For ZrTa3Nb4N8 (P3m1), the pressure is sought at which the density equals 10.69 g/cm³ within a tolerance of 0.02 g/cm³. The density is calculated with MACE-MPA-0 using MACE 0.3.16. Calculations are available only at 0, 3, 6, 9 and 12 GPa.

A first calculation at 9 GPa yields 10.86 g/cm³. Pressure raises the density, as is known. As the value so far is too high, the search continues with 6 GPa, which produces 10.77 g/cm³. A straight line through the two most recent results suggests the target near 3.3 GPa. The closest available setting is at 3 GPa, and there the value is 10.68 g/cm³. This is within the tolerance of the target, and the search ends here.